### Picking a crystal by net spin moment per atom from crystals that contain manganese

Aim: find which of 12 crystals that contain manganese reaches a net spin moment per atom of 1.413 μB, give or take 0.050 μB. Method optB88-vdW, program VASP, one crystal at a time.

Table of volume per atom for the candidates, taken from earlier calculations:

| candidate | volume per atom (Å³) |
|---|---|
| MnNi6Pt (P4/mmm) | 11.7 |
| Sr2MnCoO6 (Fm-3m) | 11.1 |
| MnRh (CsCl type) | 13.8 |
| Mn3AlIr4 (Im-3m) | 13.9 |
| MnAs (NiAs type) | 15.8 |
| MnInFeCo (F-43m) | 13.5 |
| MnGaFeCo (F-43m) | 11.5 |
| MnFeCoSn (F-43m) | 13.2 |
| MnNi (Amm2) | 11.2 |
| Mn3AlCo4 (Im-3m) | 11.4 |
| MnAs (zinc blende) | 22.0 |
| Sr2MnFeO6 (Fm-3m) | 11.3 |

In earlier results for crystals that contain manganese, volumes per atom and net spin moments per atom mostly rise together, a larger volume per atom with a larger net spin moment per atom. That guides which candidate I try. The first crystal I calculate is MnNi6Pt, with a net spin moment per atom of 0.844 μB. The result is too low. Next is Mn3AlIr4, with a volume per atom of 13.9 Å³, which is larger. It gives 1.494 μB. Taking the last two results as a straight line, the target lies at a volume per atom near 13.6 Å³, so I calculate MnInFeCo (13.5 Å³) next: 1.379 μB. This is the crystal I was looking for, and the search ends after three runs.